We search 9 films that contain cadmium for a crystal with a band gap of 0.458 eV, accepting deviations up to 0.070 eV. Each candidate is calculated separately with PBEsol in the unnamed code. Earlier calculations provide the mean nearest-neighbour distance for every candidate, and these values are collected in the table below.

```
candidate           crystal structure    film  mean nearest-neighbour distance (Å)
CdHg2Se2S(100)                 Cmc2_1  19.2 Å                                 2.56
CdHgS2(100)                    Pna2_1   7.2 Å                                 2.45
Mg2CdSeS2(100)                 Cmc2_1   6.2 Å                                 2.42
CdTiO3(10-11)                     R-3   4.3 Å                                 1.87
CdCN2(11-20)                     R-3m   8.8 Å                                 1.49
Zn2Cd3Te3S2(11-20)                R3m   8.5 Å                                 2.52
MgCdS2(11-20)                    P3m1  12.2 Å                                 2.43
MgZn2Cd3O6(10-10)                P31m  15.2 Å                                 1.99
Cd2SeS(100)                    P4/nmm   4.0 Å                                 2.53
```

The choice of candidate follows a trend seen in earlier results for films that contain cadmium: where the mean nearest-neighbour distance is larger, the band gap is mostly smaller.

1. The search starts with Zn2Cd3Te3S2(11-20), whose band gap is calculated to be 1.546 eV.
2. Because the last result is too high, we move to CdHg2Se2S(100), whose mean nearest-neighbour distance of 2.56 Å is larger. The calculation yields 0.444 eV.

Since the value falls inside the tolerance, the search ends here with this crystal as the one sought.